At which biaxial strain in the (001) plane does the density of WMoO5 (Amm2) reach 6.284 g/cm³, within 0.020 g/cm³? PBEsol calculations in VASP 6.6.1 answer this. The set of possible settings consists of 0, +1.2, +2.4 and +3.6 % and nothing in between.

The search begins at 0 %, which gives 6.519 g/cm³.

The current result is too high. We use the fact that stretching a crystal usually lowers its density and choose +2.4 % as the next setting. This run gives 6.296 g/cm³. That is close enough to the target 6.284 g/cm³, and the search ends. It takes two runs in total.